Using PBE in VASP, we search 11 crystals of space group Pmmm that contain palladium for one with a maximum atomic spin moment of 0.7 μB, allowing a deviation of 0.1 μB. Candidates are calculated one at a time. The mean nearest-neighbour distance of each candidate is known from earlier calculations and is listed below.

| candidate | mean nearest-neighbour distance (Å) |
|---|---|
| MnNi4Pd2Pt | 2.60 |
| Co2PdPt | 2.65 |
| Ni3Pd | 2.49 |
| MnCoNiPd | 2.61 |
| Mn2Fe2Ni3Pd | 2.54 |
| MnCoPdPt | 2.68 |
| MnCuPd2 | 2.66 |
| Ni7Pd | 2.47 |
| Fe2CoPd | 2.54 |
| FeNiPdRh | 2.62 |
| MnCo4Pd2Pt | 2.63 |

Among crystals of space group Pmmm that contain palladium, earlier results suggest that the maximum atomic spin moment is mostly larger when the mean nearest-neighbour distance is larger. The search makes use of this trend.

First, we calculate MnCuPd2. The result is 3.9 μB. Too high. The next choice is Ni7Pd, with a smaller mean nearest-neighbour distance of 2.47 Å, and it yields 0.7 μB. This crystal is the one we were looking for, so the search ends after two runs.